Finding the biaxial strain in the (0001) plane at which SiGe (R-3m) reaches a set minimum direct gap

Using LAK in VASP, I search for the biaxial strain in the (0001) plane that gives SiGe (R-3m) a minimum direct gap of 0.99 eV, with a tolerance of 0.03 eV. The crystal structures used here had been relaxed beforehand with PBEsol. Calculations can be run at -0.75, 0, +0.75 and +1.5 %, but not at values in between or beyond these.

At 0 %, the first calculation yields 1.16 eV. Too high so far. I need a second point to see the direction, and the run at +0.75 % gives 1.08 eV. Drawing a straight line through the last two points, I expect the target at about +1.59 %. The run at +1.5 %, the nearest setting, gives 0.93 eV. The search ends without a match. The target of 0.99 eV lies between the results for +0.75 % and +1.5 %, two neighbouring settings, but neither result is within the tolerance. The closest is +1.5 %, with 0.93 eV. A straight line between the two results reaches the target at about +1.20 %.